### Finding the biaxial strain in the (0001) plane that sets the in-plane stress of TiTa2Nb3N6 (P3m1)

This search determines the biaxial strain in the (0001) plane that brings the in-plane stress of TiTa2Nb3N6 (P3m1) to -10.69 GPa (tolerance 1.00 GPa). Each run is an r2SCAN calculation in VASP 6.6.1. Runs are available only at -1.6, -0.8, +0.8 and +1.6 %.

A first calculation at -0.8 % yields -6.33 GPa.

The result so far is too high. Since more stretching needs more tensile stress, the next run uses -1.6 %, which gives -13.08 GPa. The target of -10.69 GPa lies between the results for the neighbouring settings -1.6 % and -0.8 %, but neither is within the tolerance. The closest is -1.6 %, with -13.08 GPa. A straight line between the two results reaches the target at about -1.32 %.